The task here is to find, among 12 point defects in crystals that contain hafnium, a crystal whose change in volume per atom is -1.2 % within 0.2 %. Each candidate is calculated in turn with PBE+D3(BJ) in GPAW 26.7.0. As a starting point, earlier calculations supply the distance to the site's neighbours of each candidate, summarised below.

| candidate | crystal structure | defect | mean distance to neighbours (Å) |
|---|---|---|---|
| HfSnSe4 | P-3m1 | S-doped, cell of 24 atoms | 2.5549 |
| HfS2 | CdI2 type | I-doped, +1.6% biaxial strain in the (0001) plane, cell of 27 atoms | 2.9398 |
| HfSiTe | P4/nmm | I-doped, cell of 24 atoms | 2.9638 |
| Hf4TeSe6S | Pm | Br-doped, cell of 24 atoms | 2.7882 |
| Hf4Te3Se5 | Cm | 20% P | 2.5663 |
| ZrHf2Se6 | P-3m1 | S-doped, cell of 36 atoms | 2.5526 |
| ZrHf2S6 | P-3m1 | As-doped, cell of 36 atoms | 2.6951 |
| ZrHf2Se3S3 | P3m1 | Y-doped, cell of 36 atoms | 2.7191 |
| HfTeSe | P3m1 | Sb-doped, cell of 27 atoms | 2.8368 |
| HfSnSe3S | P3m1 | 16.7% Br | 2.7909 |
| HfSe2 | CdI2 type | As-doped, −0.75% biaxial strain in the (0001) plane, cell of 27 atoms | 2.6501 |
| ZrHfTe2Se2 | P3m1 | Ta-doped, cell of 24 atoms | 2.7186 |

Among point defects in crystals that contain hafnium, a larger distance to the site's neighbours mostly goes with a larger change in volume per atom, as earlier results show. This tells us which candidates to try first.

We begin with Y-doped ZrHf2Se3S3, whose change in volume per atom comes out at 0.2 %. To bring the value down, the next candidate is Hf4Te3Se5 with 20% P, with a smaller distance to the site's neighbours, namely 2.5663 Å. Its result is -3.8 %. The linear estimate from the last two results is a distance to the site's neighbours of about 2.6656 Å. Among the remaining crystals, As-doped HfSe2, with 2.6501 Å, is nearest, and its value is -1.2 %. This value lies within the tolerance of the target, so this crystal is the one we were looking for.